This section describes a search for the biaxial strain in the (0001) plane that brings the volume per atom of GaIn3O6 (R3) to 12.01 Å³, within 0.02 Å³. All runs use PBE in VASP. Runs can be carried out at -3, -2, -1 and 0 % only.

At 0 %, the starting point, the calculation returns 12.41 Å³. With the value too high, the relation that stretching a crystal usually gives it more volume determines the side on which to continue. The run at -1 % returns 12.28 Å³. The straight line through the two latest results crosses the target at about -3.1 %. Accordingly, the next run is made at -3 %, the closest available setting. It gives 12.02 Å³. This result is within the tolerance, and the search ends after three runs.